Reaching a target formation energy for GaIn4As5 (Imm2) by varying the share of As replaced by Sb

This section asks which share of As replaced by Sb gives GaIn4As5 (Imm2) a formation energy of -0.138 eV/atom, within 0.006 eV/atom. Each run is an LDA calculation in CP2K. The calculations are limited to a fixed set of settings, namely 0, 40, 60, 80 and 100 %.

A first calculation at 0 % yields -0.225 eV/atom. Next came 40 %, which gave -0.160 eV/atom. It was chosen because the first run, made at the outermost setting, had produced a value that was too low, leaving only the settings on one side. From a linear estimate based on the last two runs, the target lies at about 54 %. Running at 60 %, the nearest available setting, yields -0.137 eV/atom. This meets the tolerance, and the search ends here, having taken three runs in total.